The task is to tune the share of V replaced by Ta for NbV3Se8 (C2/m) until its lattice parameter c is 6.3651 Å, give or take 0.0090 Å. Each run is an r2SCAN calculation in the unnamed code. Runs are possible only at 0, 33.3, 66.7 and 100 %.

The first run is at 66.7 %. It gives 6.4694 Å.

That is above the target. A single run cannot tell the direction, so we also try 100 %. It gives 6.5359 Å.

Draw a straight line through the last two points. It hits the target near 14 %. The next run is at 0 % and gives 6.3640 Å.

The tolerance is met, and no further run is needed.